We look for a crystal among 10 crystals that contain indium with a minimum optical phonon frequency of 22 cm⁻¹. A deviation of up to 3 cm⁻¹ is accepted. Each candidate is calculated separately with the chgnet package at the CHGNet 0.3.0 level.

We already have bulk moduli for all candidates from earlier calculations. They are listed below.

| candidate | structure | bulk modulus (GPa) |
|---|---|---|
| MnIn2FeO6 | P-6m2 | 137.8 |
| Mn2InBiO6 | R3 | 96.2 |
| InAs | wurtzite | 32.8 |
| ScInO3 | R3c | 139.8 |
| InNi2AsO6 | R3 | 132.6 |
| YIn3 | Cu3Au type | 48.2 |
| NbVIn2O8 | P2 | 123.5 |
| LuIn3 | Cu3Au type | 57.6 |
| MnIn2F4 | I4/mmm | 36.3 |
| NbIn2SbO8 | P2 | 128.4 |

In earlier results for crystals that contain indium, candidates whose bulk modulus is higher mostly have a minimum optical phonon frequency that is higher. We rely on this when choosing. Candidate 1 is NbVIn2O8. It gives 93 cm⁻¹. The result is above the target. The next candidate should have a lower bulk modulus. We take MnIn2F4, whose bulk modulus is 36.3 GPa, and get 27 cm⁻¹. This is too high. So we pick a crystal with a lower bulk modulus: InAs, at 32.8 GPa. It gives 23 cm⁻¹. The result is close enough to the target. So this crystal is the one we wanted.